### Looking through elemental crystals for the right elastic constant C44

The task is to pick out, from 12 elemental crystals, one with an elastic constant C44 of 16 GPa within 2 GPa. The candidates are calculated singly with PET-OMAD-S in UPET. Here is the mean nearest-neighbour distance of every candidate, as found in earlier calculations.

```
candidate,mean nearest-neighbour distance (Å)
Si (Pm-3m),2.51
Al (fcc),2.84
Ag (bcc),2.79
Ba (fcc),4.36
Ag (hcp),2.85
Sb (bcc),3.23
Au (fcc),2.88
Ge (diamond),2.46
Si (R-3),2.36
Pd (fcc),2.74
Sb (P6/mmm),3.08
Ti (P6/mmm),2.67
```

Earlier results for elemental crystals show that those with a larger mean nearest-neighbour distance mostly have a lower elastic constant C44. We use this to guide the choice.

1. We began with Ti, whose elastic constant C44 comes out at 37 GPa.
2. That is too high, so we moved to a crystal with a larger mean nearest-neighbour distance: Sb (bcc), at 3.23 Å. It gives 17 GPa.

So this is the crystal we were looking for, and the search ends after two runs.